At which strain along [0001] under uniaxial stress does the uniaxial stress of Pr2O3 (P-3m1) come to 0.49 GPa, within 0.10 GPa? Calculations with PBEsol in VASP 6.6.1 answer this. Runs are available only at the following settings: -1, -0.5, +0.5 and +1 %.

The first run, at +1 %, gives 1.08 GPa. The value so far is too high. Since more stretching needs more tensile stress, the next setting to try is +0.5 %, and it gives 0.54 GPa. The result lies within the tolerance, and the search is finished.